Which biaxial strain in the (001) plane gives Al7Cu (C2/m) a density of 3.53 g/cm³, to within 0.01 g/cm³? r2SCAN runs in VASP 6.6.1 settle this. Runs are possible only at the following settings: -3.6, -2.4, -1.2 and 0 %.

The first run, at 0 %, gives 3.43 g/cm³. So far the value is too low, and stretching a crystal usually lowers its density. Hence the next run uses -1.2 %. Result: 3.49 g/cm³. Drawing a straight line through the last two results puts the target near -2.0 %. The run at -2.4 %, the nearest setting, gives 3.53 g/cm³. This lies within the tolerance of the target, so no further run is needed. Total: three runs.

The table lists every run, in order of execution.

```
strain (%)  density (g/cm³)
0                      3.43
-1.2                   3.49
-2.4                   3.53
```